## Screening crystals that contain iridium by their mean nearest-neighbour distance

Here 10 crystals that contain iridium are checked one at a time for a mean nearest-neighbour distance of 2.4617 Å, to within 0.0100 Å, using rSCAN in GPAW.

For guidance, here is the known mean atomic mass of each candidate.

```
candidate,structure,mean atomic mass (u)
IrRu,R-3m,146.6
SrIrAs,P6_3/mmc,118.3
NbIrRu2,Heusler,121.8
IrSn2,fluorite,143.2
IrWMoO9,P4mm,51.3
NiIr,P4/mmm,125.5
GaIr,CsCl type,131.0
AuIr,CsCl type,194.6
TaIrGe,half-Heusler,148.6
AlIr,CsCl type,109.6
```

In earlier results for crystals that contain iridium, the mean nearest-neighbour distance was mostly larger where the mean atomic mass was higher. This helps decide which candidate to try.

The search opens with AuIr, whose mean nearest-neighbour distance is 2.7519 Å.

The result is too high. We move to IrRu, whose mean atomic mass is lower at 146.6 u, and get 2.6902 Å.

Since the result is too high, we turn to AlIr, which has a lower mean atomic mass (109.6 u). It gives 2.5944 Å.

By a linear estimate, the target needs a mean atomic mass of about 58.3 u. Among the remaining crystals, IrWMoO9 is closest at 51.3 u. Its result is 1.8795 Å.

The window for the mean atomic mass is 51.3 u to 109.6 u, based on the results so far and the rule guiding the search. Checked against the untried candidates, it comes up empty. The nearest value we found was 2.5944 Å, for AlIr. The search ends without a match.